## Finding a crystal with a specified maximum gap near the Fermi level among point defects in crystals that contain aluminium

A maximum gap near the Fermi level of 1.194 eV, with a tolerance of 0.200 eV, is to be found among 14 point defects in crystals that contain aluminium. Each candidate is calculated separately with r2SCAN in the unnamed code.

From earlier calculations, distance to the site's neighbours is available for every candidate and is given in the table below.

```
candidate    crystal structure                                                               defect  mean distance to neighbours (Å)
AlCuSe2                  I-42d                                           Cd-doped, cell of 40 atoms                             2.66
AlN                   wurtzite                                           Na-doped, cell of 48 atoms                             2.20
YAlO3                     Pnma                                           Cd-doped, cell of 40 atoms                             2.14
Al2Os                   I4/mmm  Hg-doped, −1.6% biaxial strain in the (001) plane, cell of 48 atoms                             2.85
AlGa2In2P5                  Cm                                           As-doped, cell of 30 atoms                             2.46
Al8SbAs7                    C2                                           Ga-doped, cell of 32 atoms                             2.50
ScAl3C3               P6_3/mmc                                           Pb-doped, cell of 56 atoms                             2.23
AlBiO3                     R3c                                           Cd-doped, cell of 40 atoms                             2.41
AlAgTe2                  I-42d                                           Bi-doped, cell of 32 atoms                             2.80
Sr2NbAlO6                Fm-3m                                            S-doped, cell of 40 atoms                             2.24
Al2Ga4SbAs5                 Pm                                           Ge-doped, cell of 48 atoms                             2.43
Na7Al3O8                   P-1                                           Ga-doped, cell of 36 atoms                             1.86
LaAlO3                    R-3c                                                             7.14% Ni                             1.94
Al3InO6                     R3                                           Ga-doped, cell of 40 atoms                             1.99
```

Earlier results for point defects in crystals that contain aluminium indicate that those with a larger distance to the site's neighbours mostly have a smaller maximum gap near the Fermi level, and the choice was guided by this. For As-doped AlGa2In2P5, taken as the first candidate, 1.770 eV is obtained. This is too high, so a crystal with a larger distance to the site's neighbours is taken next: Ga-doped Al8SbAs7, with a distance to the site's neighbours of 2.50 Å. It gives 1.639 eV. The value is too high. A candidate with a larger distance to the site's neighbours, Bi-doped AlAgTe2 at 2.80 Å, was calculated next and yields 0.998 eV. This is therefore the crystal that was being looked for, with the target of 1.194 eV met within tolerance.